## Finding the biaxial strain in the (001) plane that gives VAl3 (I4/mmm) its wanted mean nearest-neighbour distance

The task: find the biaxial strain in the (001) plane that gives VAl3 (I4/mmm) a mean nearest-neighbour distance of 2.727 Å, within 0.006 Å. We use PBEsol in VASP. Only the settings 0, +1.2, +2.4 and +3.6 % are available for a run, and the search stays within them.

We start at 0 % and obtain 2.644 Å. So far the value is too low. We know that stretching a crystal usually moves its atoms apart. This points to +2.4 % as the next setting, and it yields 2.708 Å. A straight line through the last two runs reaches the target at about +3.1 %. The nearest available setting is +3.6 %, and it gives 2.739 Å. Neither +2.4 % nor +3.6 % reaches the target within the tolerance, although their results lie on either side of 2.727 Å, and no setting exists between them. The search therefore reports +3.6 %, the closer of the two, with 2.739 Å. Connecting the two results by a straight line gives about +3.1 % for the target.